Out of 10 crystals of space group P3m1, we look for one with an elastic constant C33 of 63.4 GPa, within 10.0 GPa, and compute the elastic constant C33 one candidate at a time with PET-OMat-S in UPET 0.3.1. The table below collects the mean nearest-neighbour distance of each candidate, as earlier calculations give it.

```
candidate   mean nearest-neighbour distance (Å)
Al2GaSbAs2                                2.518
MgZn2CdS4                                 2.409
CuAu2Sn                                   2.707
FeCo3Ni2                                  2.472
In3Bi2P                                   2.770
Y2AlInN4                                  2.105
AlMoN2                                    1.916
TiCrWN3                                   2.092
Zr2NbMo3N6                                2.183
MgCuTe2                                   2.647
```

For crystals of space group P3m1, earlier results tell us something useful: when the mean nearest-neighbour distance is larger, the elastic constant C33 is mostly lower. So we let the mean nearest-neighbour distance steer the search.

We begin with CuAu2Sn and get 154.0 GPa. That lands too high. We choose In3Bi2P, which has a larger mean nearest-neighbour distance of 2.770 Å, and get 68.7 GPa. So this is the crystal we are looking for, and we stop after two runs.